We wanted to find the share of Ca replaced by Mg at which CaF2 (fluorite) had a volume per atom of 12.5 Å³, give or take 0.2 Å³. For that we ran PBEsol in VASP. Only the settings 0, 25, 50, 75 and 100 % are admissible for the calculations.

We opened with a run at 75 %. It returned 10.8 Å³. That was too low, and from one run we could not tell which way to move, so we ran a second one at 25 %. It gave 12.5 Å³. That was within the tolerance, so we stopped there.